At which pressure does the lattice parameter c of Al3InAs2P2 (R3m) reach 77.084 Å, within 0.070 Å? This section answers the question with GFN1-xTB calculations in tblite. Calculations are available only at 0, 1, 2 and 4 GPa.

At 4 GPa, the starting point, the value is 76.480 Å. It is known that pressure usually shortens the lattice parameters. Given a result that is too low, the search continued with 1 GPa, which gave 77.451 Å. From a linear estimate through the last two points, the target lies at about 2.1 GPa. The next run therefore uses 2 GPa and gives 77.107 Å. The result is close enough to 77.084 Å to lie within the tolerance, so the search stops here.